Searching crystals that contain oxygen for a wanted minimum direct gap

Which of these 14 crystals that contain oxygen has a minimum direct gap of 4.77 eV, within 0.20 eV? The minimum direct gap is calculated with DD-r2SCANH in VASP, one candidate at a time. The crystal structures were relaxed with r2SCAN before these calculations.

For each candidate, the mean atomic mass is already available:

| candidate | structure | mean atomic mass (u) |
|---|---|---|
| V2MoO8 | Cmm2 | 30 |
| HfSi2GeO8 | Pm | 36 |
| Bi4TeSO4 | Cmmm | 106 |
| HfO2 | Pbca | 70 |
| ZnBeO2 | I-42d | 27 |
| YScV2O8 | I-4 | 30 |
| Y2ScCu3O6 | C2/m | 42 |
| Hf3TiO8 | Cmmm | 59 |
| SrSiO3 | cubic perovskite | 33 |
| Si3GeO8 | Cmmm | 24 |
| Ba6GeO8 | Fm-3m | 68 |
| Hf3TiO8 | P-43m | 59 |
| Al2O3 | Cmc2_1 | 20 |
| ZnSnO3 | R3c | 46 |

Since earlier results for crystals that contain oxygen show a higher mean atomic mass mostly going with a smaller minimum direct gap, the search follows that pattern when choosing candidates. A first calculation for Al2O3 gives a minimum direct gap of 8.63 eV. Too high. We move to a higher mean atomic mass and try Ba6GeO8 (68 u), which gives 2.87 eV. A straight line through the last two results puts the target at a mean atomic mass of about 52 u. Of the crystals left, ZnSnO3 comes nearest (46 u) and gives 4.13 eV. A linear estimate from the last two results points to a mean atomic mass of about 35 u. The closest remaining candidate is HfSi2GeO8, at 36 u, and it gives 4.77 eV. So this is the crystal we were looking for.